**Reaching a chosen in-plane stress in CdTe (rock salt) by adjusting the biaxial strain in the (110) plane**

At which biaxial strain in the (110) plane does CdTe (rock salt) attain an in-plane stress of -1.22 GPa, within 0.10 GPa? MS-B86bl calculations in VASP 6.6.1 address this. Within this study, simulations are restricted to -1.5, -0.75, +0.75 and +1.5 %.

A first calculation at -0.75 % returns -0.58 GPa. Physical reasoning sets the next step: more stretching needs more tensile stress. As the value is too high, the search continues at -1.5 % and obtains -1.21 GPa. This value is within the tolerance, and the search stops here after two runs.